We search 10 films that contain iodine for one with an electron affinity of 5.57 eV, within 0.10 eV, and calculate each candidate in turn with r2SCAN in GPAW.

Earlier calculations give the band gap for every candidate, as the following table shows.

```
candidate,crystal structure,film,band gap (eV)
Cs2PdI6(100),I4/mmm,17.7 Å,0.7
AuTeI(001),P2_1/c,7.1 Å,1.6
KIO3(11-20),R3m,6.2 Å,3.9
CsRb2I3(001),–,"12 Å, Rb at the surface",4.3
Ca2PI(11-20),R-3m,4.3 Å,2.0
InI(010),Cmcm,6.2 Å,2.5
Cs2ZrI6(111),Fm-3m,13.3 Å,2.2
Li3ICl2(110),I4/mmm,5.5 Å,5.8
RbAuI3(100),C2/m,5.9 Å,0.9
Rb2PtI6(111),Fm-3m,6.4 Å,1.1
```

For films that contain iodine, earlier results link a larger band gap to a smaller electron affinity in most cases, and we pick candidates accordingly.

We begin with Rb2PtI6(111) and obtain an electron affinity of 4.64 eV.

Since the value is too low, we try Cs2PdI6(100), which has a smaller band gap (0.7 eV). It gives 5.51 eV.

This crystal meets the target of 5.57 eV, so the search ends after two runs.